We want to know at what thickness of a film with (001) faces the band gap of ZrTiO4 (P2/c) comes to 2.29 eV, give or take 0.02 eV. To find out, we run PBEsol in GPAW 26.7.0. Runs can only be done at the following settings: 5.1, 7.6, 10.2 and 12.7 Å.

We start at 12.7 Å and get 2.24 eV. The first run used the setting at one end of the range, and its result was too low. That leaves only the settings on one side, so the next run uses 7.6 Å, which gives 2.45 eV. The target lies between the results at 7.6 Å and 12.7 Å, so we try 10.2 Å, which lies in between. It gives 2.30 eV. This value is close enough to the target, and we stop after three runs.